The strain along [1-100] under uniaxial stress giving BiSbS3 (R3m) a density of 5.767 g/cm³ (within 0.006 g/cm³) is sought. Each run uses PBE+D3(BJ) in GPAW. Runs are available only at -3, -1.5, 0, +1.5 and +3 %.

Start at 0 %. Result: 5.794 g/cm³.

Value so far is too high. Since stretching a crystal usually lowers its density, the next setting is +3 %, which gives 5.737 g/cm³.

A line through the last two results gives about +1.4 %. Nearest setting is +1.5 %, result 5.765 g/cm³.

That meets the tolerance. No further runs needed.